Selecting from crystals that contain iron by their mean nearest-neighbour distances

Which of 10 crystals that contain iron has a mean nearest-neighbour distance of 2.3068 Å, within 0.0200 Å? To find out, the mean nearest-neighbour distance is calculated with r2SCAN in the unnamed plane-wave code for one candidate at a time.

Each candidate's mean atomic mass is known beforehand and appears in the table below.

| candidate | structure | mean atomic mass (u) |
|---|---|---|
| Fe3Ni8Au | Pmmm | 69.50 |
| FeAu7 | Im-3m | 179.33 |
| FeCu2SnSe4 | I-42m | 77.19 |
| V4Fe4Bi3Sb | P-43m | 97.99 |
| In2FeF4 | I4/mmm | 51.64 |
| Al2FeRh | Heusler | 53.18 |
| FeS | NiAs type | 43.95 |
| AlFeCo2 | Heusler | 50.17 |
| In5Fe6Pb | Immm | 93.03 |
| FeS2 | Pa-3 | 39.99 |

Previous results for crystals that contain iron indicate that a higher mean atomic mass mostly comes with a larger mean nearest-neighbour distance. Candidates are chosen with this in mind.

A first calculation, for In5Fe6Pb, yields a mean nearest-neighbour distance of 2.6830 Å.

This is too high, so a crystal with a lower mean atomic mass comes next: FeS2, with 39.99 u. It gives 2.1882 Å.

The linear estimate from the last two results is a mean atomic mass of about 52.70 u. Closest to this among those left is Al2FeRh at 53.18 u, giving 2.5252 Å.

Fitting a straight line to the last two results gives about 44.63 u as the mean atomic mass for the target. With 43.95 u, FeS is the nearest candidate left, and it comes out at 2.3057 Å.

The crystal sought is therefore this one, found within the tolerance of the target after four runs.